## Finding a crystal with a given formation energy among crystals that contain aluminium

Among 13 crystals that contain aluminium, we look for one whose formation energy equals -0.5784 eV/atom to within 0.0300 eV/atom. The formation energy is calculated with PET-MAD-S 1.6 in UPET 0.3.1, one candidate after another. Before starting, we list the volume per atom of each candidate, which is known from earlier calculations.

| candidate | volume per atom (Å³) |
|---|---|
| AlGa2N3 (P3m1) | 11.064 |
| AlInB2N4 (Cm) | 10.006 |
| AlGa2Sb2As (C222_1) | 26.836 |
| Al4AsP3 (P-43m) | 21.093 |
| Sc2AlGaN4 (Cm) | 10.137 |
| AlMoSi (P3_212) | 14.146 |
| AlAuPt10P2 (Pmmm) | 15.325 |
| Al2Pb (Immm) | 21.737 |
| Al2Ga5InAs8 (Cm) | 23.541 |
| AlMoN2 (R-3m) | 9.037 |
| Al3In2BN6 (Cm) | 11.159 |
| ScAlIn2N4 (I-42m) | 13.897 |
| Al4As2PN (R3m) | 18.928 |

For crystals that contain aluminium, earlier results suggest that the volume per atom and the formation energy tend to rise together: a larger volume per atom mostly comes with a higher formation energy. This helps us choose among the candidates.

For the first candidate, AlInB2N4, the formation energy comes to -0.7102 eV/atom. To raise the result, a candidate with a larger volume per atom is selected: Al3In2BN6 (11.159 Å³), giving -0.7860 eV/atom. The rule of thumb fails for Al3In2BN6, whose result lies further from the target, and this reminds us that the volume per atom is not the only influence. We carry on with the search. Since the value is too low, the search turns to a larger volume per atom, choosing ScAlIn2N4 (13.897 Å³). It gives -0.8899 eV/atom. Against the rule of thumb, the result for ScAlIn2N4 moved away from the target, so the volume per atom alone does not settle the matter. We proceed with the next step. As the last result is too low, we pick Al4As2PN, whose volume per atom of 18.928 Å³ is larger, and find -0.5859 eV/atom. With this result inside the tolerance, we have found the crystal we were looking for.